Goal: the biaxial strain in the (001) plane where TiSiO4 (P2)'s band gap comes to 3.48 eV, within 0.01 eV. Calculations are done with PBE in GPAW. The choice of setting is limited to 0, +1.2, +2.4 and +3.6 %.

First run: 0 %. Result: 3.73 eV.

Run one used an end setting and came out too high. That leaves settings on one side only. Next is +1.2 %, which gives 3.65 eV.

Draw a straight line through the last two results. It meets the target near +3.7 %. So the next run is at +3.6 %, which gives 3.48 eV.

This is within the tolerance of the target value. We stop here after three runs.